At which strain along [001] under uniaxial stress does ZrNbCN (P4mm) reach a uniaxial stress of 7.682 GPa, within 0.900 GPa? We answer that by running MACE-MPA-0 calculations in MACE. We can only run it at -3, -1.5, +1.5 and +3 %, so those are the settings to pick from.

At +1.5 %, the result is 5.724 GPa. We know that more stretching needs more tensile stress. With the current value too low, the sensible next step is +3 %, and that gives 9.994 GPa. The target of 7.682 GPa lies between the results for +1.5 % and +3 %, which are neighbouring settings, but neither one is within the tolerance. The closer of the two is +1.5 %, at 5.724 GPa. A straight line between the two results would hit the target at about +2.2 %.